Screening nitrogen interstitials by defect formation energy

To find which of 12 nitrogen interstitials has a defect formation energy of −3.1 eV, within 0.2 eV, we run PET-MAD-S 1.6 calculations in UPET on one candidate at a time. Earlier calculations give the maximum shift of a host atom of each candidate:

```
candidate  crystal structure                                                                       defect  max. shift of a host atom (Å)
Al4In                 I4/mmm                                             N interstitial, cell of 26 atoms                           0.21
Ir3W                P6_3/mmc                                             N interstitial, cell of 25 atoms                           0.16
NbVC2                   R-3m                                             N interstitial, cell of 29 atoms                           1.52
Al4Ag3                I4/mmm                                             N interstitial, cell of 36 atoms                           0.36
WMo7N8                  Pmm2                                             N interstitial, cell of 33 atoms                           0.83
Ta2As3P                   Cm                                             N interstitial, cell of 37 atoms                           0.37
ThGa                    Pnma                                             N interstitial, cell of 33 atoms                           0.20
Al3NiPt                   Cm  N interstitial, −0.5% biaxial strain in the (11-20) plane, cell of 31 atoms                           0.30
HfTiN2                P4/mmm                                             N interstitial, cell of 33 atoms                           0.68
ScIrAs                 P-62m                                             N interstitial, cell of 28 atoms                           0.40
Zr                       hcp                                             N interstitial, cell of 37 atoms                           0.03
HfTiN                   Cmmm                                             N interstitial, cell of 25 atoms                           0.14
```

Earlier results show a rule for nitrogen interstitials: if the maximum shift of a host atom is larger, the defect formation energy is mostly higher too. The choice follows this rule.

Candidate one is the N interstitial in WMo7N8, and its defect formation energy is 2.1 eV. This lies above the target. A crystal with a smaller maximum shift of a host atom comes next, namely the N interstitial in Zr (0.03 Å), and the result is −4.2 eV. From the last two results, a linear estimate gives a maximum shift of a host atom of about 0.17 Å. We take the N interstitial in Ir3W, the nearest remaining crystal at 0.16 Å, and get 3.0 eV. A linear estimate from the last two results points to a maximum shift of a host atom near 0.05 Å. The closest remaining candidate is the N interstitial in HfTiN, at 0.14 Å, which gives −3.1 eV. That matches −3.1 eV closely enough, and we have found our crystal.